Finding the biaxial strain in the (001) plane that gives SiGeO4 (Cmmm) a target mean nearest-neighbour distance

We want the mean nearest-neighbour distance of SiGeO4 (Cmmm) to come to 1.785 Å, give or take 0.001 Å, and we look for the biaxial strain in the (001) plane that does this. Each run is a PET-MAD-S 1.6+D3(BJ) calculation in UPET. The available settings are -2.25, -1.5, -0.75 and 0 %, and no others can be used for a run.

We begin with -2.25 %, which gives 1.778 Å. So far the result is too low. We know that stretching a crystal usually moves its atoms apart, and this tells us which side to move to. The next setting is -0.75 %, and it gives 1.792 Å.

A linear estimate from the last two runs puts the target near -1.50 %. We run at -1.5 %, the closest available setting, and get 1.785 Å. With this, we are within the tolerance of the target, and no further runs are needed.